### Identification of a crystal with a given mean nearest-neighbour distance among crystals that contain vanadium

Among 15 crystals that contain vanadium, one is sought whose mean nearest-neighbour distance equals 1.8933 Å to within 0.0400 Å. Candidates are calculated in turn with PBE, using the unnamed code. The mean atomic mass is already known for each candidate and is listed below:

| candidate | structure | mean atomic mass (u) |
|---|---|---|
| Ti2V2WMo | C2/m | 79.6 |
| Zr2V2WMo | C2/m | 94.0 |
| VMn2AlO6 | R3 | 28.4 |
| Zr3V2Ru3Si | P-6 | 78.5 |
| VCo2Si | Heusler | 49.2 |
| HfTi2VS8 | Pmmm | 48.5 |
| VCoSi2 | P4/mmm | 41.5 |
| HfVN2 | P-6m2 | 64.4 |
| VO2 | P2_1/c | 27.6 |
| V2MnCdO7 | C2 | 34.7 |
| TiV2WO10 | Pmn2_1 | 35.3 |
| VP2O7 | P2_1 | 22.5 |
| Ca3VAs2C | P-6m2 | 47.6 |
| Ti3VSi4 | Pmmm | 38.4 |
| Ta2V2CN3 | Fmm2 | 64.7 |

For crystals that contain vanadium, previous results indicate that the mean nearest-neighbour distance is mostly larger where the mean atomic mass is higher. The choice of the next candidate is based on this trend. For Zr3V2Ru3Si, the first candidate, the calculation yields 2.6011 Å. The value lies above the target. The search therefore turns to Ti3VSi4, whose mean atomic mass of 38.4 u is lower, and obtains 2.5751 Å. As the result exceeds the target, the next candidate should have a lower mean atomic mass. VP2O7, with 22.5 u, gives 1.5734 Å. According to a linear estimate, a mean atomic mass of approximately 27.6 u should meet the target. The nearest of the remaining crystals is VO2, whose mean atomic mass is 27.6 u, and the calculation gives 1.9299 Å. This crystal therefore meets the requirement, and the search ends.